ZnS (zinc blende): adjusting the share of Zn replaced by Cd to reach a given band gap

In this exercise we ask at which share of Zn replaced by Cd the band gap of ZnS (zinc blende) reaches 3.09 eV, within 0.07 eV. We answer the question with DD-r2SCANH calculations in VASP 6.6.1. The structures entering these calculations come from an earlier relaxation with r2SCAN. You are limited to the settings 0, 25, 50, 75 and 100 %, and no runs can be made at values in between.

The first calculation, at 0 %, yields 3.93 eV. Since the first run already sat at an end of the range and came out too high, the search can only move the other way. 50 % gives 3.05 eV. This lies within the tolerance of the target, so the search ends here.